## Pressure needed for a chosen volume per atom in BaMoO3 (cubic perovskite)

This search finds the pressure for which the volume per atom of BaMoO3 (cubic perovskite) equals 12.070 Å³ within 0.050 Å³. Calculations: r2SCAN, the unnamed code. Calculations exist for 0, 5, 10, 15 and 20 GPa and for no other settings.

The first run, at 15 GPa, gives 12.327 Å³.

The current value is too high, and pressure lowers the volume per atom. We therefore try 20 GPa and get 12.101 Å³.

That matches 12.070 Å³ within the tolerance, and the search is done.